I ask at which biaxial strain in the (001) plane the volume per atom of SrTiO3 (P4mm) reaches 11.875 Å³, within 0.020 Å³, and answer this with r2SCAN calculations in the unnamed code. For this question I was limited to -0.8, 0, +0.8 and +1.6 %.

At 0 %, the first calculation yields 11.955 Å³. At this point my result was too high. It is known that stretching a crystal usually gives it more volume, so the next setting I chose was -0.8 %, and it yielded 11.866 Å³. This is close enough to 11.875 Å³ to meet the tolerance, and I stopped there.